### A crystal with the chosen maximum zone-centre phonon frequency without LO shift among crystals that contain strontium

Goal: a maximum zone-centre phonon frequency without LO shift of 2023 cm⁻¹, within 30 cm⁻¹, among 12 crystals that contain strontium. The maximum zone-centre phonon frequency without LO shift comes from PET-OMAD-S calculations in UPET, one candidate at a time. Earlier calculations provide the mean nearest-neighbour distance for all candidates, listed here.

| candidate | structure | mean nearest-neighbour distance (Å) |
|---|---|---|
| Sr2ScTaO6 | P4/mmm | 2.126 |
| SrHCl | P6_3/mmc | 2.597 |
| SrZn2P2 | P-3m1 | 2.550 |
| SrPb3Se2S2 | R-3m | 3.004 |
| SrBiAsO6 | P312 | 1.978 |
| SrCuSeF | P4/nmm | 2.472 |
| SrAuGe3 | I4mm | 2.722 |
| SrHf5 | P2/m | 3.065 |
| SrZn2Ag2 | I4/mmm | 2.717 |
| SrAuSi3 | I4mm | 2.647 |
| SrCN2 | R-3m | 1.578 |
| SrPb | Cmcm | 3.269 |

For crystals that contain strontium, those whose mean nearest-neighbour distance is larger have mostly had a maximum zone-centre phonon frequency without LO shift that is lower, according to earlier results. That guides which candidate comes next.

The first candidate is SrZn2Ag2, and its maximum zone-centre phonon frequency without LO shift comes out as 193 cm⁻¹. The value falls short, so I move to SrCN2, where the mean nearest-neighbour distance is smaller (1.578 Å). It gives 2011 cm⁻¹. This is the crystal that was looked for, so the search ends here.